Among 11 crystals of space group P4/mmm that contain nickel, we look for one with a formation energy of -0.28 eV/atom, within 0.03 eV/atom, calculating the formation energy with r2SCAN in the unnamed code for one candidate at a time. Below, the candidates are listed together with their known mean atomic mass.

```
candidate,mean atomic mass (u)
Al4Ni5Cu,46.49
Mn2NiPd,68.75
NiAg,83.28
InNi2Cu,73.94
Al4Ni3Ag,48.98
NiAgRu2,92.18
CoNiSn2,88.76
CoNiGe2,65.72
AlNi5As,56.48
NiAuSn4,121.75
NiW,121.27
```

For crystals of space group P4/mmm that contain nickel, earlier results indicate that the formation energy is mostly higher where the mean atomic mass is higher. We rely on this when choosing candidates.

The search starts with Al4Ni3Ag, which gives -0.48 eV/atom.

The result falls short of the target, which points to a higher mean atomic mass. We therefore take Mn2NiPd (68.75 u) and obtain -0.34 eV/atom.

A straight line through the last two results puts the target at a mean atomic mass of about 77.22 u. Of the candidates left, InNi2Cu comes nearest, with 73.94 u, and it gives -0.05 eV/atom.

At this point the search ends without a match. Going by the results so far and the rule that guided the search, the crystal we are looking for should have a mean atomic mass between 68.75 u and 73.94 u, yet none of the untried candidates falls in that range. The closest we came was Mn2NiPd, with -0.34 eV/atom.